The task: find the biaxial strain in the (001) plane at which ZrAlCN (P4/mmm) has a Fermi velocity of 5.122 ×10⁵ m/s, within 0.006 ×10⁵ m/s. We calculate with PBE in CP2K. We treat the settings as a discrete list: -1.5, -0.75, 0, +0.75 and +1.5 %. A run at any value outside this list is not possible.

We begin at 0 %, which gives 5.102 ×10⁵ m/s. We fall short of the target, but one point does not tell us which way to move. A second run at -1.5 % gives 5.143 ×10⁵ m/s.

The last two runs, joined by a straight line, put the target at about -0.73 %. We take -0.75 % as the nearest setting and find 5.118 ×10⁵ m/s. After three runs, -0.75 % gives 5.118 ×10⁵ m/s, which meets the target.